This page tracks a search for the biaxial strain in the (0001) plane that brings the volume per atom of YAuO2 (P6_3/mmc) to 16.78 Å³ within 0.05 Å³, with each run done in MACE 0.3.16 at the MACE-MPA-0 level. Runs are only possible at the following settings: -1.5, 0, +1.5 and +3 %.

The search begins at 0 %, where the value is 17.09 Å³. Our current value is too high. Physics points the way here: stretching a crystal usually gives it more volume. Following that, we moved to -1.5 % and obtained 16.77 Å³.

That is close enough to the target of 16.78 Å³, and no further runs are needed. By interpolation between the runs, exactly 16.78 Å³ corresponds to about -1.45 %.